I searched 14 crystals that contain silver for an elastic constant C12 of 63 GPa, with a tolerance of 6 GPa, calculating one candidate at a time with PBEsol in VASP. I collected the formation energy of the candidates from earlier calculations in this table:

| candidate | structure | formation energy (eV/atom) |
|---|---|---|
| KNa2AgO2 | I4mm | -1.02 |
| Ag2ICl | P3m1 | -0.36 |
| AgMo3 | Cu3Au type | 0.38 |
| Ca2AgSb | Heusler | -0.69 |
| Al3Ag | I4/mmm | 0.01 |
| K2InAgCl6 | Fm-3m | -1.36 |
| AlNi2Ag | Heusler | -0.21 |
| CdAg | CsCl type | -0.07 |
| CuAgRhIr | P3m1 | 0.15 |
| LiAgSe | P4/mmm | -0.39 |
| AgBiTe2 | R-3m | -0.14 |
| Al3Ag | Cu3Au type | 0.02 |
| AgBiSe2 | R-3m | -0.26 |
| NbAg3S4 | P-43m | -0.48 |

Among crystals that contain silver, a higher formation energy has mostly gone with a higher elastic constant C12 in earlier results. I relied on that when picking candidates.

First I calculated AgMo3 and got 215 GPa.

With the value too high, the next candidate is Ca2AgSb, with a lower formation energy (-0.69 eV/atom). It yields 28 GPa.

A straight line through the last two results puts the target at a formation energy of about -0.49 eV/atom. Of the candidates left, NbAg3S4 comes nearest with -0.48 eV/atom, and it gives 11 GPa.

That result for NbAg3S4 goes against the trend, so the formation energy alone doesn't decide it. I continued from this point. To bring the value up, AgBiTe2 is chosen for its higher formation energy (-0.14 eV/atom). Result: 43 GPa.

A linear estimate from the last two results gives a formation energy of roughly 0.07 eV/atom, so I went with Al3Ag (Cu3Au type) (0.02 eV/atom), the closest left, and got 61 GPa.

So this crystal is the answer, after five runs.